The aim of this part of the work was to locate the share of Cd replaced by Zn for which the effective hole mass of Cd5HgS6 (Pm) equals 0.275 mₑ within a tolerance of 0.006 mₑ. The calculations were carried out with PBEsol in VASP. Since runs are possible only at 20, 60, 80 and 100 %, the answer is restricted to these values.

Starting at 80 %, we obtain 0.317 mₑ. As this exceeds the target and the direction of the dependence was not yet known, we made a second run at 60 % and obtained 0.272 mₑ. This is close enough to the target of 0.275 mₑ to fall within the tolerance, which ended the search.